For 11 crystals of space group Cm, the task is to find one whose density equals 6.7 g/cm³ within 0.1 g/cm³, by calculating the density of single candidates in Quantum ESPRESSO with rev-vdW-DF2. The candidates and their previously known mean atomic masses are as follows.

```
candidate   mean atomic mass (u)
Ge8TeSe3S4                  67.1
CdPbS2                      95.9
TaWTe2S2                   114.0
Cu3GeO4                     40.9
Au3AsSeS2                  115.6
W2SeS3                      90.5
WMoTe4                     131.7
GaInSe2                     85.6
WMoS4                       68.0
Hf2MoTe3S3                 103.5
BiP5                        60.6
```

Among crystals of space group Cm, a higher mean atomic mass has mostly been found together with a higher density in earlier results, and the search is guided accordingly. Starting with WMoS4, a value of 6.3 g/cm³ was obtained. As the last result is too low, GaInSe2, with a higher mean atomic mass (85.6 u), was calculated next and gave 5.6 g/cm³. Against the expected trend, GaInSe2 moved the value further from the target. Factors other than the mean atomic mass therefore play a part, and the search goes on. Being below the target, the result points to a higher mean atomic mass. For Hf2MoTe3S3 (mean atomic mass 103.5 u), the calculation gave 7.2 g/cm³. A straight line through the last two results put the target at a mean atomic mass of about 97.9 u. Of the remaining candidates, CdPbS2 came nearest (95.9 u) and gave 6.7 g/cm³. The value falls within the tolerance, so the search was stopped at this crystal.